For CdSe (zinc blende), the share of Cd replaced by Mg is varied until the volume per atom comes within 0.10 Å³ of 27.15 Å³. All runs use PET-MAD-S 1.6 in UPET 0.3.1. Runs are available only at 0, 25, 50, 75 and 100 %.

At 50 %, the first result is 27.49 Å³. Too high. A single run cannot show the direction, so 25 % is tried next. It gives 28.14 Å³. Wrong direction. The search switches to 100 %. There the value is 26.40 Å³. The last two points, joined by a straight line, meet the target at about 68 %. The closest setting on offer is 75 %. There the value is 26.92 Å³. The results for 50 % and 75 % lie on either side of 27.15 Å³. These two settings are neighbours, so nothing lies between them. Neither is close enough. 75 % comes closest, with 26.92 Å³. Interpolating in a straight line gives about 65 %.